Our question: at what biaxial strain in the (001) plane does the density of Si2GeO6 (C2) reach 2.93 g/cm³, within 0.01 g/cm³? We answer it with PBE calculations in VASP 6.6.1. Our choice is limited to 0, +1, +2 and +3 %. Any other setting is outside what we can compute.

First try: 0 %. This gives 3.02 g/cm³. We are too high at the moment. Recall that stretching a crystal usually lowers its density. This points us to +1 %, which gives 2.98 g/cm³. A linear estimate from the last two runs puts the target near +2.2 %. We take the closest setting we have, +2 %. The result is 2.93 g/cm³. This is within the tolerance, and the search ends. In total we made three runs.

The runs above are summarised below. Read the table from top to bottom to follow the order of work.

| strain (%) | density (g/cm³) |
|---|---|
| 0 | 3.02 |
| 1 | 2.98 |
| 2 | 2.93 |